Objective: the thickness of a film with (10-10) faces at which Co2Pd (CdI2 type) has a mean nearest-neighbour distance of 2.4410 Å, to within 0.0020 Å. Method: PBE as implemented in VASP 6.6.1. Calculations are available only at the following settings: 4.6, 6.8, 9.1 and 11.4 Å.

At 6.8 Å, the initial calculation yields 2.4272 Å. The result is below the target. A single run does not indicate the direction, so 9.1 Å is tested next, giving 2.4354 Å.

Since the previous step was too small, the next setting is 11.4 Å, with 2.4405 Å. This meets the target of 2.4410 Å within tolerance, and the search stops.